This memo tracks a search: for AlGa6InN8 (P-42m), what biaxial strain in the (001) plane brings the volume per atom to 11.67 Å³ within 0.03 Å³? Each run uses MACE-MPA-0+D3(BJ) in MACE 0.3.16. For this study, runs are limited to -2.4, -1.2, 0, +1.2 and +2.4 %, with nothing in between.

First up is 0 %, giving 11.75 Å³. So far the result is too high. We know that stretching a crystal usually gives it more volume, so that points to −1.2 % as the next setting. It gives 11.62 Å³. This one does not converge on a setting. The target, 11.67 Å³, lies between what −1.2 % and 0 % give, and both are outside the tolerance. −1.2 % comes closest with 11.62 Å³. Linear interpolation suggests about −0.7 % would hit it.